We searched for the share of V replaced by W that brought the lattice parameter c of Ti3V2Si3 (P6_3/mcm) to 4.9572 Å, within 0.0090 Å, using PBE calculations in GPAW. Runs were limited to 0, 25, 50, 75 and 100 %, and the answer was sought among these settings only.

The search began with a run at 100 % and a result of 5.1426 Å. The first result, obtained at the end of the available range, was too high. Only one direction was left to search, and 75 % was tried next. It gave 5.0956 Å. Drawing a straight line through the last two results gave about 1 % for the target. The run at 0 %, the nearest possible setting, gave 4.9540 Å. This was close enough to the target, and we stopped the search at that point.